Our question: which of 9 sheets that contain zirconium has an effective hole mass of 0.28 mₑ, within 0.05 mₑ? We calculate the effective hole mass for one candidate at a time, with rev-vdW-DF2 in VASP 6.6.1. Before we start, here is the band gap of each candidate, taken from earlier calculations.

```
candidate          form  band gap (eV)
ZrNCl          2 layers            1.8
ZrSnF6         2 layers            4.1
ZrHf2Se6   single layer            0.5
ZrPtSe2S2  single layer            0.6
ZrHf4Se10      2 layers            0.4
ZrHfSn2S8  single layer            1.3
Zr2Se3S    single layer            0.5
ZrHfSe4    single layer            0.5
ZrS2           3 layers            1.0
```

Among sheets that contain zirconium, a larger band gap mostly goes with a larger effective hole mass. This guides our choice.

The first candidate is ZrHf2Se6. Its effective hole mass comes out at 0.17 mₑ.

To bring the value up, the next candidate has a larger band gap: ZrS2 (1.0 eV). The result is 0.27 mₑ.

This crystal meets the target, 0.28 mₑ, and we stop after two runs.